At which strain along [010] under uniaxial stress does the density of Ta2O5 (Cmmm) reach 7.424 g/cm³, within 0.006 g/cm³? Calculations with CHGNet 0.3.0 in the chgnet package answer this. Runs are available only at -2, -1, 0, +1 and +2 %.

The first run, at -1 %, gives 7.442 g/cm³. It is known that stretching a crystal usually lowers its density. The value so far being too high, +1 % was chosen next and gave 7.383 g/cm³.

A linear estimate points to roughly -0.4 %, so the next run is at the nearest setting, 0 %. It gives 7.414 g/cm³. No available setting meets the target of 7.424 g/cm³. The results for the neighbouring settings -1 % and 0 % bracket it, but both lie outside the tolerance. 0 % comes closest, at 7.414 g/cm³. A straight line between the two results crosses the target near -0.4 %.